Selecting from crystals of two elements a crystal of given Fermi velocity

The task is to find one of 13 crystals of two elements whose Fermi velocity is 10.13 ×10⁵ m/s, within 0.30 ×10⁵ m/s. The Fermi velocity is obtained from calculations with vdW-DF-C09 in SIESTA, made for a single candidate at a time. Previous calculations have already established the volume per atom of the candidates, and these values are listed here.

| candidate | volume per atom (Å³) |
|---|---|
| PdTe (NiAs type) | 21.57 |
| RhRe (P4/mmm) | 14.00 |
| CdAg (CsCl type) | 18.10 |
| Al2Pt (P4/mmm) | 17.83 |
| InAg3 (Cu3Au type) | 17.80 |
| TaRu3 (Cu3Au type) | 14.41 |
| ScSe (rock salt) | 19.97 |
| VZn3 (Cu3Au type) | 13.18 |
| Pt2Si (I4/mmm) | 15.59 |
| PtRh (R-3m) | 14.41 |
| SiGe (NiAs type) | 18.32 |
| InAu (Imma) | 20.49 |
| AgSn (CsCl type) | 21.62 |

The candidates are chosen with a rule drawn from earlier results for crystals of two elements, in which those with a larger volume per atom have mostly shown a higher Fermi velocity.

The search starts with Al2Pt, and the result is 8.12 ×10⁵ m/s. To raise the result, a crystal with a larger volume per atom is chosen, namely ScSe at 19.97 Å³, and it yields 6.62 ×10⁵ m/s. With ScSe the result moves away from the target rather than towards it. The volume per atom is thus not all that matters, though it still guides the further search. As the last result is too low, we move to AgSn, whose volume per atom is larger at 21.62 Å³, and obtain 12.24 ×10⁵ m/s. A straight line through the last two results puts the target at a volume per atom of about 21.00 Å³. Of the candidates left, InAu comes nearest, with 20.49 Å³, and it gives 10.26 ×10⁵ m/s. This is the crystal that was sought, and the search ends here.